### Selecting from crystals that contain strontium by formation energy

Among 11 crystals that contain strontium, which has a formation energy of -1.925 eV/atom, within 0.100 eV/atom? We calculate the formation energy for one candidate after another with PBEsol in VASP.

The volume per atom of each candidate is known from earlier calculations and is listed below.

| candidate | structure | volume per atom (Å³) |
|---|---|---|
| Ba3Sr2Ta2Nb2O15 | P3m1 | 13.8 |
| BaSrWMoO6 | P4/mmm | 12.8 |
| Sr2CaPbO | P4/mmm | 25.4 |
| Sr2ScNbO6 | P4/mmm | 13.2 |
| BaSr3F8 | C2/m | 16.8 |
| Ba3SrNi4O8 | Imm2 | 14.9 |
| Sr6SeCN2 | P4/mmm | 24.8 |
| SrVSi2Sn2 | Amm2 | 22.3 |
| Sr6GeSnO2 | P4/mmm | 25.8 |
| Sr3HfNb2O9 | P-3m1 | 13.2 |
| BaSr3Li4P4 | C2/m | 22.4 |

Earlier results for crystals that contain strontium show that those with a larger volume per atom mostly have a higher formation energy. This guides the choice of the next candidate.

1. Start with Sr2ScNbO6. The result is -3.186 eV/atom.
2. The result falls short of the target. We therefore choose Ba3SrNi4O8, whose volume per atom is larger (14.9 Å³), and obtain -1.912 eV/atom.

The result meets the target of -1.925 eV/atom, so this is the crystal that was looked for.